This entry finds the thickness of a film with (11-20) faces at which the surface energy of TaWN2 (P-6m2) reaches 2.335 J/m², within 0.020 J/m². Calculations with r2SCAN in VASP supply each value. Runs are possible at 4.3, 5.8, 7.2 and 8.7 Å only.

A first run at 5.8 Å returns 2.406 J/m². That exceeds the target. To learn which way to go, a second run at 7.2 Å follows and returns 2.344 J/m². This lies within the tolerance, so the search stops here.